# Finding a crystal with a given longitudinal speed of sound among crystals that contain indium

Goal: among 14 crystals that contain indium, find one whose longitudinal speed of sound is 4.334 km/s within 0.100 km/s. Method: MACE-MPA-0 calculations in MACE 0.3.16, one candidate after another.

Each candidate's mean nearest-neighbour distance is known from earlier calculations. The values are:

| candidate | mean nearest-neighbour distance (Å) |
|---|---|
| GaIn2As2P (Cm) | 2.51 |
| AlGa2InO6 (R3) | 1.95 |
| La2ScInO6 (P4/mmm) | 2.21 |
| MgZnGa2In2O8 (Pm) | 2.01 |
| Sc6In2O (Fm-3m) | 2.44 |
| Sc3AlIn3N7 (Cm) | 2.21 |
| In4AuPdSb4 (C222) | 2.86 |
| AlGa3InSb5 (Imm2) | 2.71 |
| Na2CrInO4 (C2/m) | 2.17 |
| YScIn2N4 (P2/m) | 2.33 |
| YSc4In3N8 (Pm) | 2.27 |
| Sc2AlIn3N6 (P1) | 2.03 |
| Al3GaIn2N6 (Cm) | 1.95 |
| In4SiO8 (C2/m) | 1.99 |

For crystals that contain indium, earlier results give a useful rule: when the mean nearest-neighbour distance is larger, the longitudinal speed of sound is mostly lower. The choice below follows this rule.

1. The first candidate is AlGa2InO6. Its longitudinal speed of sound comes out as 6.984 km/s.
2. The result is above the target. The next choice is a crystal with a larger mean nearest-neighbour distance: Sc6In2O, at 2.44 Å. It gives 5.385 km/s.
3. Linear estimate: a mean nearest-neighbour distance of about 2.76 Å. Nearest candidate left: AlGa3InSb5, with 2.71 Å. Result: 3.934 km/s.
4. This is too low, so the next candidate should have a smaller mean nearest-neighbour distance. We take GaIn2As2P, whose mean nearest-neighbour distance is 2.51 Å. It gives 4.363 km/s.

This result is within the tolerance, so this is the crystal being sought.